Task: tune the thickness of a film with (111) faces until Ni3Si (Cu3Au type) has a surface energy of 2.276 J/m², within 0.004 J/m². All runs are PBEsol in Quantum ESPRESSO 7.5. The available settings are limited to 4, 6, 8 and 10 Å, and the answer must be sought among these.

First run at 6 Å: 2.214 J/m². That is too low, and one run doesn't show which way to go, so we tried 4 Å next. It gives 2.188 J/m². Wrong direction. We switched to 10 Å on the other side and got 2.275 J/m². This falls within the tolerance of the target, and the search ends after three runs.